For ZrHfSi2O8 (I-4m2), the lattice parameter c is to be brought to 5.960 Å, within 0.006 Å, by varying the pressure. Calculations with PBEsol in ABINIT 10.8.3 supply the values. The accessible settings are limited to 0, 5, 10, 15 and 20 GPa.

Run one is made at 5 GPa and gives 5.933 Å. So far the result is too low. It is known that pressure usually shortens the lattice parameters. The search therefore moves to 0 GPa, which gives 5.962 Å. This meets the tolerance. The search is complete.